The task is to find the thickness of a film with (001) faces at which the mean nearest-neighbour distance of NbSi2 (I4/mmm) reaches 2.602 Å, within 0.003 Å. This is determined by calculations with PET-OMat-S in UPET. Calculations are available only at the following settings: 4.1, 8.2, 12.2 and 16.3 Å.

At 16.3 Å, the calculated value is 2.620 Å. Run 1 was made at an extreme setting. Its result exceeds the target, which leaves the settings on one side as the only candidates. 12.2 Å follows and yields 2.602 Å. The result is within the tolerance, so no further runs are needed. Total: two runs.